Tuning the mean nearest-neighbour distance of AlGa6Sb7 (Imm2) through the pressure

At which pressure does the mean nearest-neighbour distance of AlGa6Sb7 (Imm2) come to 2.6487 Å, within 0.0050 Å? This is determined here by calculations with CHGNet 0.3.0, carried out in the chgnet package. Only the settings 0, 1.5, 3 and 6 GPa were available for the runs.

A first calculation at 0 GPa returns 2.6841 Å. At this point the result is too high. It is known that pressure usually brings the atoms closer together. This points the search toward 1.5 GPa, where the value is 2.6463 Å. This meets the target of 2.6487 Å within the tolerance, so the search stops after two runs. Interpolation between the calculated runs gives about 1.40 GPa as the setting for exactly 2.6487 Å.